# Choosing the biaxial strain in the (001) plane that gives AlF3 (ReO3 type) a wanted mean nearest-neighbour distance

This search concerns AlF3 (ReO3 type) and its mean nearest-neighbour distance. The target is 1.7917 Å, with a tolerance of 0.0020 Å. The setting to vary is the biaxial strain in the (001) plane, and the runs use r2SCAN+D3(BJ) in GPAW 26.7.0. Calculations are available only at -2, -1, 0, +1 and +2 %.

We begin with a run at 0 %. This gives 1.8047 Å.

The last value was too high. It is known that stretching a crystal usually moves its atoms apart. We therefore try −2 %. With this setting the result is 1.7801 Å.

A straight line through the two latest runs suggests about −1.1 %. The run is made at −1 %, the closest available setting. It gives 1.7924 Å.

That meets the target of 1.7917 Å. No further runs are needed.